The volume per atom of Ca3In (Fm-3m) as a function of biaxial strain in the (001) plane

My aim in this section is to find the biaxial strain in the (001) plane at which Ca3In (Fm-3m) attains a volume per atom of 32.9 Å³, to within 0.1 Å³. The calculations were done with r2SCAN, using VASP 6.6.1. The available data are limited to the settings -2, -1, 0, +1 and +2 %.

A first calculation at 0 % yields 32.6 Å³.
The value so far is too low. Since stretching a crystal usually gives it more volume, I move to +2 %, which gives 33.2 Å³.
On a linear estimate from the last two runs, the target lies at about +1.0 %. The next run was therefore at +1 %, which is as close as the settings allow, and it gives 32.9 Å³.
That is close enough to 32.9 Å³, and the search is complete.